Target: a strain normal to the plane of 0.444 % (tolerance 0.040 %) for Cr2AlB2 (Cmmm), to be reached by adjusting the biaxial strain in the (100) plane. Method PBEsol, code VASP. The available settings are -1, -0.5, +0.5 and +1 %, and runs at any other setting are not possible.

Starting at +0.5 % gives -0.219 %.

The search moves to -0.5 %, because the value is too low and a crystal that is stretched in a plane usually gets thinner across it. At -0.5 % the result is 0.230 %.

A straight line through the last two runs reaches the target at about -0.98 %. The nearest available setting is -1 %, which gives 0.442 %.

This is within the tolerance, and the search ends after three runs.